This section identifies which of 14 crystals of space group P4/nmm has a basal-plane product of resistivity and mean free path of 6.2 ×10⁻¹⁶ Ω m², within 0.4 ×10⁻¹⁶ Ω m². We calculated candidates one by one with PBE in VASP. The table below lists the volume per atom of each candidate from earlier calculations.

| candidate | volume per atom (Å³) |
|---|---|
| ZrCd | 22.22 |
| HfCd | 21.81 |
| NiCu | 11.39 |
| ZrAg | 20.30 |
| PdMoGe | 16.18 |
| TiCd | 19.23 |
| AgIr | 16.08 |
| TaNb | 18.19 |
| RhIr | 14.28 |
| TaMo | 16.91 |
| NiRh | 12.57 |
| NiRu | 12.44 |
| VW | 14.77 |
| IrRu | 14.15 |

Earlier results for crystals of space group P4/nmm show that those with a larger volume per atom mostly have a larger basal-plane product of resistivity and mean free path. We used this to guide the choice.

We began with RhIr, which gives 4.1 ×10⁻¹⁶ Ω m². The value is too low. The next candidate, PdMoGe, has a larger volume per atom of 16.18 Å³ and gives 7.9 ×10⁻¹⁶ Ω m². A straight line through the last two results points to a volume per atom near 15.33 Å³. The nearest candidate left is VW (14.77 Å³), and it gives 6.1 ×10⁻¹⁶ Ω m². VW gives 6.1 ×10⁻¹⁶ Ω m², which meets the target of 6.2 ×10⁻¹⁶ Ω m². In total we made three runs.